The question is which of 12 crystals that contain iodine has a density of 5.9 g/cm³, within 0.1 g/cm³. The density is calculated for one candidate at a time with r2SCAN+D3(BJ) in GPAW.

As a guide, the mean atomic mass of all candidates is listed here.

\begin{tabular}{lrr}
\hline
candidate & structure & mean atomic mass (u) \\
\hline
BaI2 & P-62m & 130.4 \\
MgCdPI & P3m1 & 73.6 \\
SbSI & Pnma & 93.6 \\
PbI2 & P3m1 & 153.7 \\
SbAsS2I2 & Pmc2\_1 & 85.8 \\
CuI & zinc blende & 95.2 \\
PbH9C3I & P2\_1/m & 27.1 \\
SbI3 & P6\_3 & 125.6 \\
CsPbIF2 & P4/mmm & 101.0 \\
CdI2 & P4\_2/nmc & 122.1 \\
HgI & wurtzite & 163.7 \\
WMoP2I2 & Pmc2\_1 & 99.3 \\
\hline
\end{tabular}

Earlier results show that, for crystals that contain iodine, those with a higher mean atomic mass mostly have a higher density. The choice of candidates follows this. Starting with SbSI, the calculated density is 5.2 g/cm³. Since the result is too low, I moved to a crystal with a higher mean atomic mass, namely CdI2 (122.1 u), which gives 4.9 g/cm³. With CdI2 the value went the wrong way, contrary to the expected trend. The mean atomic mass clearly does not determine everything. Since the result is too low, I moved to a crystal with a higher mean atomic mass, namely PbI2 (153.7 u), which gives 5.9 g/cm³. This crystal matches the target within tolerance, which ends the search.